**The maximum zone-centre phonon frequency without LO shift of crystals that contain tantalum and the search for a target value**

The task here is to find, among 11 crystals that contain tantalum, a crystal whose maximum zone-centre phonon frequency without LO shift is 861.13 cm⁻¹ within 10.00 cm⁻¹. Each candidate is calculated in turn with MACE-MPA-0 in MACE.

As a guide, the following table lists the known mean atomic mass of each candidate.

```
candidate,mean atomic mass (u)
TaNb3C4 (Pmmm),63.46
Y2TaN3O (Immm),59.54
ZrTa6SiC4 (P-6m2),104.42
Li2TaVO6 (R3),34.18
TaWN2 (Pmm2),98.20
KNaTa2O6 (Amm2),52.00
Hf5TaC4 (P-3m1),112.14
ZrHfTa2O8 (Pmmm),63.30
Ti2TaNbO8 (C222),41.47
TaGaN2O (C2/m),58.94
TiTaNb2C3 (R3m),64.38
```

The search is guided by a trend seen in earlier results for crystals that contain tantalum, namely that those with a higher mean atomic mass mostly have a lower maximum zone-centre phonon frequency without LO shift. Starting with TiTaNb2C3, we obtain a maximum zone-centre phonon frequency without LO shift of 636.97 cm⁻¹. This is too low, so the next candidate should have a lower mean atomic mass. We take Ti2TaNbO8, with a mean atomic mass of 41.47 u, and obtain 653.72 cm⁻¹. The result lies below the target, and we therefore turn to a crystal with a lower mean atomic mass: Li2TaVO6, whose mean atomic mass is 34.18 u. It gives 867.47 cm⁻¹. Since the result falls within the tolerance, the search ends with this crystal.